**Biaxial strain in the (001) plane as a control on the minimum direct gap of SiGe5N8 (F-43m)**

For SiGe5N8 (F-43m), the question is which biaxial strain in the (001) plane yields a minimum direct gap of 1.76 eV within 0.01 eV. Calculations with PBEsol, carried out in Quantum ESPRESSO, provide the answer. It should be kept in mind that the calculations were restricted to -3, -2, -1 and 0 %.

Starting at 0 %, the result is 1.91 eV.
A value that is too high at the very end of the range leaves only one direction open. The search accordingly moves to −1 %, where the result is 1.83 eV.
From a linear estimate based on the last two runs, the target should lie near −1.9 %. A run at the nearest available setting, −2 %, gives 1.76 eV.
This meets the target of 1.76 eV within the tolerance, which concludes the search after three runs.